### Step by step: reaching a chosen volume per atom in Mo2TeSeS2 (P3m1) by changing the biaxial strain in the (0001) plane

Using PBE+D3(BJ) in VASP, we calculate the volume per atom of Mo2TeSeS2 (P3m1) at several settings of the biaxial strain in the (0001) plane, looking for the one that gives 19.3 Å³ within 0.1 Å³. Runs are available at -3, -1.5, 0, +1.5 and +3 % and at no other settings.

We start at -1.5 % and get 18.9 Å³. A value that is too low can be corrected with some basic physics: stretching a crystal usually gives it more volume. So we move to +1.5 %. This gives 19.8 Å³.

A straight line through the last two runs reaches the target at about -0.2 %. The nearest available setting is 0 %, which gives 19.3 Å³. This lies within the tolerance, so we are done.